# Uniaxial stress of Ru (hcp) as a function of strain along [0001] under uniaxial stress

Calculations with PBE, carried out in CP2K, are used to find the strain along [0001] under uniaxial stress that brings the uniaxial stress of Ru (hcp) to −5.3 GPa, within 1.0 GPa. Runs exist for -2, -1, +1 and +2 % only.

A first calculation at +2 % returns 10.8 GPa. The value so far is too high. Since more stretching needs more tensile stress, the next setting is +1 %, on the side this points to. It gives 5.5 GPa. The last two runs, joined by a straight line, point to roughly −1.0 %. −1 % is the closest setting available and yields −5.7 GPa. With that, the result lies within the tolerance, and the search stops after three runs.